Setting the lattice parameter a of ZrAl3 (I4/mmm) by variation of share of Al replaced by Hg

Using PET-OMat-S in UPET, runs on ZrAl3 (I4/mmm) are made at several values of share of Al replaced by Hg until the lattice parameter a comes to 4.0662 Å, within 0.0060 Å. Only the settings 0, 4.17, 8.33 and 16.67 % were available for the calculations.

A first calculation was made at 16.67 %. It gave 4.1285 Å. Because the first run was made at the extreme setting and its result was too high, the search can proceed in one direction only. The run at 4.17 % followed and gave 4.0403 Å. According to a linear estimate based on the last two runs, the target lies at about 7.8 %. The nearest possible setting is 8.33 %, and it gave 4.0698 Å. The result agrees with the target of 4.0662 Å within the tolerance, so no further runs are needed. The search took three runs.